# The volume per atom of BaO (NiAs type) and the biaxial strain in the (0001) plane that delivers it

The aim here is to find the biaxial strain in the (0001) plane at which BaO (NiAs type) has a volume per atom of 20.387 Å³, give or take 0.030 Å³, using calculations with r2SCAN in the unnamed plane-wave code. Any answer has to come from a short list, since runs are available at -1, -0.5, 0, +0.5 and +1 % and nowhere in between.

A first calculation at -1 % comes out at 20.222 Å³. At this point the value is too low. It is well established that stretching a crystal usually gives it more volume, so 0 % is the sensible next step. It gives 20.544 Å³.

The linear estimate from the two latest runs is about -0.49 %. Running at -0.5 %, the nearest possible setting, gives 20.383 Å³. This falls within the tolerance of the target, and the search ends after three runs.